At which pressure does the lattice parameter a of AlNiCu2 (F-43m) reach 5.782 Å, to within 0.004 Å? Calculations with rVV10 in the unnamed plane-wave code are used to find out. Calculations can be run only at the following settings: 0, 1.5, 3 and 6 GPa.

The first run, at 0 GPa, gives 5.802 Å.

The value so far is too high. Since pressure usually shortens the lattice parameters, the next setting to try is 1.5 GPa, which gives 5.784 Å. This is within the tolerance of the target, and the search is complete.